We want the biaxial strain in the (0001) plane that brings the density of Ir (hcp) to 22.36 g/cm³. A deviation of up to 0.06 g/cm³ is accepted. The runs use PBEsol, in CP2K 2026.2. The available settings are -2, -1, 0, +1 and +2 %. No others can be run.

To begin, we take 0 %. This yields 22.67 g/cm³.
The current value is too high. It is known that stretching a crystal usually lowers its density. This points towards +1 %, which gives 22.39 g/cm³.
The result falls within the tolerance. No further runs are needed.